Using PBE+D3(BJ) in GPAW, runs on Se (P3_221) are made at several values of share of Se replaced by S until the mean nearest-neighbour distance comes to 2.2654 Å, within 0.0040 Å. No settings other than 0, 33.3, 44.4, 77.8 and 100 % could be computed in this series.

At 100 %, the result was 2.0875 Å. Because the first run was made at the extreme setting and its result was too low, the search can proceed in one direction only. The run at 44.4 % followed and gave 2.2643 Å. This result falls within the accepted tolerance around the target of 2.2654 Å. No further setting was tested.